We look for the shear strain between [1-100] and [11-20] at which Al3GaO6 (R3) has a band gap of 5.165 eV, within 0.008 eV, and run r2SCAN calculations in the unnamed plane-wave code to find it. We take the structures from an earlier relaxation with PBE. We can run the calculations only at 0, +2.25, +4.5 and +6.75 %.

We start at +2.25 % and get 5.296 eV. Since the value is too high and one point gives no direction, we add a run at 0 %, which yields 5.333 eV. We move away from the target, so the next run goes the other way, to +4.5 %, and yields 5.241 eV. A straight line through the last two runs reaches the target at about +8.2 %. The nearest available setting is +6.75 %, which gives 5.169 eV. That is close enough to the target of 5.165 eV, and the search ends.